**The effective hole mass of crystals of four elements: picking a crystal that meets a target**

The task: among 11 crystals of four elements, find one with an effective hole mass of 0.398 mₑ, give or take 0.050 mₑ. Each candidate is calculated separately with r2SCAN, using VASP 6.6.1. Before these calculations, the crystal structures had been relaxed with PBEsol.

For each candidate, the band gap is known from earlier calculations and is shown in the table.

```
candidate,structure,band gap (eV)
Cs2MgHfBr6,P-3m1,0.377
YSc2In2N5,R3m,1.643
LiV2BiO7,C2,2.627
Y2HfTiO7,Cm,4.739
NaInGeF6,F-43m,4.415
GaInCdSe4,I-4,1.608
TiMnRhGe,F-43m,0.425
Sc2GaInN4,R-3m,2.133
AlGa4In2Sb7,Imm2,0.436
ScAlInN3,Imm2,2.417
Cs2TiAg2Te4,P4_2/mcm,1.085
```

This trend holds for crystals of four elements in earlier results: a larger band gap mostly comes with a larger effective hole mass. It helps us decide which candidate to try. Starting with AlGa4In2Sb7, we get 0.078 mₑ. Being below the target, the result points to a larger band gap. For Cs2TiAg2Te4 (band gap 1.085 eV), the calculation gave 0.408 mₑ. This crystal fits the target, and the search is done.